Selection among crystals of space group Pm-3m of a crystal with a prescribed shear modulus

A shear modulus of 91 GPa, within 7 GPa, is to be found among 14 crystals of space group Pm-3m. Calculations with PBE in the unnamed code are carried out for one candidate at a time.

From earlier calculations, the mean nearest-neighbour distance is known for each of the candidates. The table below gives these values.

```
candidate  mean nearest-neighbour distance (Å)
Zr4CN3                                  2.3116
Hf4C3N                                  2.3129
NbV3C4                                  2.1294
GaFe3C                                  2.0358
BaEu3O4                                 2.6063
SrSn3Te4                                3.2496
MnSn3Te4                                3.1405
Sc4CN3                                  2.2765
Co3NiSi8                                2.3216
Sc3InC                                  2.4651
Ta4Si3C                                 2.5003
Lu3ScS4                                 2.6752
MgZn3Se4                                2.7035
V3InN4                                  2.1607
```

The choice is guided by a trend seen in earlier results for crystals of space group Pm-3m: among them, a larger mean nearest-neighbour distance mostly goes with a lower shear modulus. As the first candidate, BaEu3O4 is taken. Its shear modulus comes out as 52 GPa. To raise the result, a crystal with a smaller mean nearest-neighbour distance is required, and Hf4C3N, with 2.3129 Å, is selected. It gives 191 GPa. From a straight line through the two most recent results, a mean nearest-neighbour distance of about 2.5240 Å is expected to meet the target. The next candidate is Ta4Si3C, whose mean nearest-neighbour distance of 2.5003 Å comes closest, and the result is 89 GPa. This crystal is therefore the one that was sought, and the search ends.